There are 15 crystals that contain aluminium to choose from. We want a formation energy of -0.58 eV/atom, with a tolerance of 0.05 eV/atom. VASP computes one candidate at a time with PBE. Earlier calculations give the mean nearest-neighbour distance of each candidate. The table lists these values.

| candidate | structure | mean nearest-neighbour distance (Å) |
|---|---|---|
| Al13Co2Ge | Amm2 | 2.63 |
| Al3Ga3As4P2 | P-4m2 | 2.44 |
| AlGa6As5N2 | Cm | 2.22 |
| AlGaSe3 | R3c | 2.55 |
| Al2NiPd | P2_1/m | 2.47 |
| Sc4AlInFe2 | Pmmm | 2.79 |
| Al6GaAs6P | R3m | 2.46 |
| Sc8AlGaN10 | R-3m | 2.22 |
| Ti3Al3Ru2 | Pmm2 | 2.62 |
| Al3Co | P-3m1 | 2.54 |
| EuZnAlP2 | P2/m | 2.54 |
| YSc2Al3N6 | P2/m | 2.06 |
| AlGa4In3Sb8 | P3m1 | 2.72 |
| Al4AgPtRu2 | R-3m | 2.61 |
| BaAl4Si3 | P4/mmm | 2.69 |

The choice rests on earlier results for crystals that contain aluminium. There, a larger mean nearest-neighbour distance mostly comes with a higher formation energy.

First candidate: EuZnAlP2, with a formation energy of -0.71 eV/atom. Too low. The next candidate needs a larger mean nearest-neighbour distance. We take Ti3Al3Ru2, at 2.62 Å. The result is -0.48 eV/atom. A straight line through the last two results puts the target at a mean nearest-neighbour distance of about 2.59 Å. Among those left, Al4AgPtRu2 comes nearest, at 2.61 Å. It gives -0.57 eV/atom. That is the crystal we wanted. The search took three runs.